Which of 10 crystals of space group P4/mmm that contain aluminium has a shear modulus of 70.7 GPa, within 2.0 GPa? Runs with MACE-MPA-0 in MACE 0.3.16 test one candidate at a time. The candidates and their volume per atom, as known from earlier calculations, are as follows.

```
candidate  volume per atom (Å³)
Nd2TiAlO6                11.542
TaAlCo2                  12.991
AlInAu6                  18.077
VAlCo2                   11.873
ScAlN2                   10.238
ScAlIn2O6                12.011
MnAl2Ag                  14.741
Ca2NbAlO6                11.995
NbAlCo2                  13.034
TiAl                     16.148
```

For crystals of space group P4/mmm that contain aluminium, earlier results link volume per atom and shear modulus. A larger volume per atom mostly comes with a lower shear modulus. The choice below follows this.

Run 1 is for Nd2TiAlO6. It gives 94.0 GPa.

The result is too high. Next is a crystal with a larger volume per atom: TaAlCo2, with 12.991 Å³. It gives 68.9 GPa.

This crystal is the one sought. The search ends.